Calculations with r2SCAN (unnamed code) are used to find the biaxial strain in the (100) plane that brings the volume per atom of CuBSe2 (I-42d) to 16.1 Å³, within 0.1 Å³. Calculations are available only at the following settings: -4.5, -3, -1.5 and 0 %.

The first run, at 0 %, gives 16.9 Å³.

The result so far is too high. Given that stretching a crystal usually gives it more volume, -1.5 % is chosen next and yields 16.6 Å³.

From a straight line through the last two runs, the target lies at about -4.0 %. The run at -4.5 %, the closest available setting, gives 16.1 Å³.

This lies within the tolerance, and the search ends.